# Which of the crystals of space group P6/mmm reaches the wanted longitudinal speed of sound?

This page follows a search among 12 crystals of space group P6/mmm for a longitudinal speed of sound of 3.3 km/s, within 0.3 km/s. Each candidate gets its own PET-OMAD-S calculation in UPET 0.3.1. Below, each candidate comes with its known mean atomic mass.

<table>
<tr><th>candidate</th><th>mean atomic mass (u)</th></tr>
<tr><td>LuB2</td><td>65.53</td></tr>
<tr><td>Sb</td><td>121.76</td></tr>
<tr><td>MgTi3B8</td><td>21.20</td></tr>
<tr><td>WSe3</td><td>105.19</td></tr>
<tr><td>BaPd5</td><td>111.57</td></tr>
<tr><td>Mg3TiB8</td><td>17.27</td></tr>
<tr><td>MgSc3B8</td><td>20.47</td></tr>
<tr><td>HfTa3B8</td><td>67.32</td></tr>
<tr><td>NbMoB4</td><td>38.68</td></tr>
<tr><td>TiB2</td><td>23.16</td></tr>
<tr><td>SrZn3Cu2</td><td>68.48</td></tr>
<tr><td>InAg</td><td>111.34</td></tr>
</table>

The choice of candidates follows earlier results for crystals of space group P6/mmm, in which those with a higher mean atomic mass mostly show a lower longitudinal speed of sound. The first candidate is MgSc3B8, and its longitudinal speed of sound comes out as 10.6 km/s. Since the value is too high, we try BaPd5, which has a higher mean atomic mass (111.57 u). It gives 4.2 km/s. This is too high, so we move to a crystal with a higher mean atomic mass: Sb, with 121.76 u. It gives 3.4 km/s. That makes this crystal the one we want, and we stop here.